A survey of crystals that contain nickel for a chosen Debye temperature

Which of 12 crystals that contain nickel has a Debye temperature of 419.14 K, within 9.00 K? The Debye temperature is determined for one candidate at a time with MACE 0.3.16 using MACE-MPA-0.

For each of the candidates, the mean nearest-neighbour distance has already been calculated in earlier work, and these values are collected in the table below.

| candidate | mean nearest-neighbour distance (Å) |
|---|---|
| Ni7Si2Ge2 (P3m1) | 2.3362 |
| FeCo3Ni6Ru2 (Cm) | 2.5041 |
| Al6Ni3Ag (P-3m1) | 2.4852 |
| Ni2PtSi6 (I4/mmm) | 2.3832 |
| NiPdSiGe (Pmc2_1) | 2.3666 |
| InNi6Sn (P-6m2) | 2.5559 |
| NiH (rock salt) | 1.8630 |
| NiAu2PdSn4 (P-3m1) | 2.7023 |
| CoNiRu2Si4 (Pm) | 2.3593 |
| ZrNi4Cu (F-43m) | 2.5145 |
| Ni2Si5 (P4/mmm) | 2.3657 |
| Hf4NiPt3Ge4 (R3m) | 2.6008 |

Earlier results for crystals that contain nickel show that those with a larger mean nearest-neighbour distance mostly have a lower Debye temperature, and this trend guided the choice of candidates. CoNiRu2Si4 is taken as the first candidate and yields 519.56 K. Because the last value is too high, InNi6Sn is chosen next for its larger mean nearest-neighbour distance of 2.5559 Å, yielding 368.45 K. The linear estimate points to a mean nearest-neighbour distance of about 2.4900 Å, and among the crystals still available Al6Ni3Ag, at 2.4852 Å, lies closest. It gives 504.54 K. A straight line through the last two points indicates a mean nearest-neighbour distance of about 2.5296 Å, and ZrNi4Cu, whose mean nearest-neighbour distance of 2.5145 Å is the nearest among the rest, returns 444.01 K. After four runs, the search ends without a match. Both the accumulated results and the selection rule point to a mean nearest-neighbour distance between 2.5145 Å and 2.5559 Å for the sought crystal, but no remaining candidate lies in this range, and the nearest result, 444.01 K, belongs to ZrNi4Cu.